**Searching films that contain fluorine for a target electron affinity**

The search covers 14 films that contain fluorine. The goal is an electron affinity of 3.19 eV within 0.10 eV, calculated for each candidate in turn with HSE06 in VASP 6.6.1. All calculations use geometries relaxed beforehand with PBEsol. The following table shows, for each candidate, the band gap that earlier calculations report.

```
candidate           crystal structure                              film  band gap (eV)
SnPbF4(001)                         –            8 Å, Sn at the surface           4.95
Ge3F(111)                           –  10 Å, H-capped, F at the surface           0.93
CrF2(010)                      P2_1/c                             9.3 Å           1.58
CaHF(110)                half-Heusler                            11.5 Å           4.79
Mg3HF5(110)                         –            10 Å, H at the surface           4.90
SrF2(110)                    fluorite                            14.3 Å           7.12
Mg3ClF5(110)                        –           10 Å, Cl at the surface           4.21
PbF2(001)                           –            8 Å, Pb at the surface           5.69
MgF2(110)                           –            10 Å, F at the surface           8.02
Li4NF(001)                     I4_1/a                             9.8 Å           1.61
SrPbF4(001)                         –            8 Å, Sr at the surface           5.90
SnF2(001)                    P4_12_12                            10.2 Å           3.93
Cu5Cl3F2(110)                       –             9 Å, F at the surface           2.10
Ca6Zn4S5F10(11-20)                  –           10 Å, Zn at the surface           3.82
```

Among films that contain fluorine, those with a larger band gap mostly have a smaller electron affinity in earlier results, and this guides our choice. SrF2(110) comes first, with an electron affinity of 0.91 eV. That is too low, so the next candidate has a smaller band gap: SnF2(001), with 3.93 eV. It gives 2.22 eV. A linear estimate from the last two results points to a band gap near 1.57 eV. The closest remaining candidate is CrF2(010) (1.58 eV), which yields 3.22 eV. That matches the target of 3.19 eV, and the search ends after three runs.